## Finding a wanted formation energy among crystals that contain gallium

Which of 15 crystals that contain gallium has a formation energy of -2.342 eV/atom, within 0.100 eV/atom? Each candidate is calculated in turn. The calculations use MACE-MPA-0+D3(BJ) in MACE. For each candidate, the volume per atom is known from previous calculations. The table collects these values.

```
candidate    structure  volume per atom (Å³)
Ga6SbAsP4           Cm                21.859
GaB3PN3             Cm                11.280
YAl2Ga4InN8         Cm                12.294
MgAlGa3CdO8        R3m                10.866
Ga4SbAsP2          R3m                22.805
Mg2Ga2Te2S3      P-3m1                23.752
AlGa2AsP2         P3m1                21.028
GaInO3             R3c                11.215
GaIn4Sb5          Imm2                33.445
GaIn5As5P           Pm                27.225
Y3GaO6              R3                13.299
AlGaO3             R-3                 9.177
Al4GaInN6         P3m1                11.387
Ga2SeS            P3m1                23.384
GaInCdO4          Imma                12.867
```

Earlier results for crystals that contain gallium show a trend. Those with a larger volume per atom mostly have a higher formation energy. This guides the choice. The rule applies only to crystals that contain gallium.

1. GaInCdO4 is calculated first. Its formation energy is -1.745 eV/atom.
2. The result is too high. Next comes AlGaO3, with a smaller volume per atom of 9.177 Å³. Its value is -2.670 eV/atom.
3. Linear estimate: the target lies at a volume per atom of about 10.485 Å³. Among those left, MgAlGa3CdO8 is closest, with 10.866 Å³. It gives -2.299 eV/atom.

This is the crystal sought. The search is complete.